# Determination of the strain along [11-20] under uniaxial stress that gave CoNiCu (P3m1) the wanted volume per atom

The objective was a volume per atom of 11.202 Å³ (tolerance 0.006 Å³) for CoNiCu (P3m1), adjusted through the strain along [11-20] under uniaxial stress. Runs were done in VASP 6.6.1 with PBE. No runs could be made outside the settings -2.4, -1.6, -0.8 and 0 %.

Run one was done at 0 % and gave 11.236 Å³. It was known that stretching a crystal usually gives it more volume. As the current value was too high, the search moved to -0.8 %, which gave 11.198 Å³. The result met the target of 11.202 Å³ within the tolerance, so no further runs were made.